Out of 10 crystals of space group Pm, we want one whose formation energy comes to -0.50 eV/atom, with a tolerance of 0.03 eV/atom. The formation energy is computed with SevenNet-0+D3(BJ) in SevenNet, one candidate after another. We start from the mean nearest-neighbour distance of each candidate, which earlier calculations provide. The table shows the values.

\begin{tabular}{lr}
\hline
candidate & mean nearest-neighbour distance (Å) \\
\hline
WMoSe4 & 2.531 \\
Ga8As3P5 & 2.373 \\
ZrHfSn2S8 & 2.558 \\
NbInP2Br2 & 2.508 \\
GaAlN2 & 1.909 \\
Al5Ga3N8 & 1.899 \\
CdHg5Se5S & 2.609 \\
GaIn3Se4 & 2.587 \\
Al2GaN3 & 1.900 \\
BaSrTe2O6 & 2.053 \\
\hline
\end{tabular}

For crystals of space group Pm, earlier results suggest that the mean nearest-neighbour distance and the formation energy rise together: a larger mean nearest-neighbour distance mostly means a higher formation energy. The choice of candidate follows this rule.

First we calculate ZrHfSn2S8 and get -1.10 eV/atom.

Since the result is too low, the next candidate should have a larger mean nearest-neighbour distance. We take CdHg5Se5S (2.609 Å) and get -0.25 eV/atom.

From a straight line through the last two results, the target should sit at a mean nearest-neighbour distance of about 2.594 Å. GaIn3Se4, with 2.587 Å, is the nearest remaining candidate and gives -0.51 eV/atom.

Its value is close enough to -0.50 eV/atom, which makes it the crystal we wanted. The search took three runs.